The aim is to find, among 14 crystals of space group I-4m2, one with a minimum direct gap of 4.798 eV, within 0.050 eV. Candidates are calculated one at a time with r2SCAN in VASP 6.6.1.

From earlier calculations, the formation energy is known for every candidate:

```
candidate   formation energy (eV/atom)
AlGa2As3                       -0.5140
MgZn4O5                        -1.9042
Zn5TeSe4                       -0.7763
Al2AgAsSe2                     -0.6798
Ga2InAs3                       -0.4145
Ga2BAsP2                       -0.2444
Be2Cd3TeS4                     -0.7569
AlGa2As2P                      -0.5257
YAlGa2N4                       -0.7594
AlIn4Sb5                       -0.2349
Si7Ge3                          0.0093
Zn4CdO5                        -1.5436
ZrHf2SiO8                      -3.4843
Al2GaSbAs2                     -0.4118
```

The choice is guided by earlier results for crystals of space group I-4m2: those with a higher formation energy mostly have a smaller minimum direct gap.

First, YAlGa2N4 is calculated, giving 1.018 eV. Since the result is too low, ZrHf2SiO8 is chosen for its lower formation energy (-3.4843 eV/atom). It gives 4.776 eV. This matches the target of 4.798 eV within the tolerance, and after two runs the crystal sought has been found.